Finding the biaxial strain in the (110) plane that gives TaAgO3 (Fd-3m) a chosen in-plane stress

At which biaxial strain in the (110) plane does the in-plane stress of TaAgO3 (Fd-3m) reach -6.0 GPa, within 0.6 GPa? r2SCAN calculations in the unnamed code answer this. Only -2.4, -1.2, +1.2 and +2.4 % are available as settings for the runs.

The search begins at -1.2 %, which gives -3.2 GPa. The current result is too high. We use the fact that more stretching needs more tensile stress and choose -2.4 % as the next setting. This run gives -6.4 GPa. This matches the target -6.0 GPa within the tolerance, so no further run is needed. The search uses two runs. An interpolation between the runs gives about -2.25 % for exactly -6.0 GPa.